Si7Ge (Cmm2): pressure required for a target lattice parameter b

For Si7Ge (Cmm2), the pressure giving a lattice parameter b of 9.357 Å within 0.009 Å is located with PET-OMAD-S calculations in UPET. Computations were restricted to 0, 1.5, 3 and 4.5 GPa.

Starting at 0 GPa, the result is 9.417 Å.

The value so far is too high. Since pressure usually shortens the lattice parameters, the next setting is 1.5 GPa, which gives 9.352 Å.

This is within tolerance of the target, and the search ends.